Let's find which strain along [100] under uniaxial stress brings the band gap of Al7InN8 (Cm) to 2.503 eV, within 0.009 eV. The calculations use PBEsol in Quantum ESPRESSO. Runs exist for -0.8, 0, +0.8 and +1.6 %. Those are the only settings we can pick from.

We start at 0 % and get 2.569 eV. The result is too high. To find out which direction helps, we make a second run at +0.8 %, which comes out at 2.509 eV. That meets the target of 2.503 eV within the tolerance. The search took two runs in total.